The task is to bring the density of MgZn3O4 (Cm) to 4.635 g/cm³, within 0.009 g/cm³, by changing the biaxial strain in the (001) plane. Each run is a PBE calculation in GPAW 26.7.0. The choice is limited to 0, +1.5, +3 and +4.5 %. A run at a setting in between is not possible.

We start at +1.5 %. The result is 4.738 g/cm³. So far the result is too high. Because stretching a crystal usually lowers its density, the next setting is +4.5 %. It gives 4.630 g/cm³. The value matches 4.635 g/cm³ within the tolerance, and no further run is needed. If we interpolate between the runs, we get 4.635 g/cm³ exactly at about +4.36 %.